Here we search for the biaxial strain in the (001) plane that brings the mean nearest-neighbour distance of ZnIn2Se4 (I-4) to 2.502 Å within 0.001 Å, using PET-OMAD-S in UPET. The available settings are -2, -1, 0, +1 and +2 %, and no others can be used for a run.

The first run, at -2 %, gives 2.493 Å. The current value is too low, and since stretching a crystal usually moves its atoms apart, we choose -1 % for the next run. It yields 2.498 Å. A straight line through the last two runs reaches the target at about -0.2 %. The nearest setting available is 0 %, and it gives 2.502 Å. That is within the tolerance, and the search ends here.